We want the pressure that brings the lattice parameter b of GaAgH4O4 (P2/m) to 3.154 Å, allowing 0.002 Å either way. Calculations with PBE+D3(BJ) in VASP 6.6.1 settle this. The workflow supports runs at 0, 1, 2 and 3 GPa and at no other settings.

The first run, at 0 GPa, gives 3.170 Å. With the value too high at this point, the physics helps: pressure usually shortens the lattice parameters. Following that, the next setting is 2 GPa, which gave 3.140 Å. Following a straight line through the last two runs, the target falls at about 1.1 GPa. So the next run is at 1 GPa, the nearest available setting, giving 3.155 Å. With that, the result is within the tolerance and the search is done.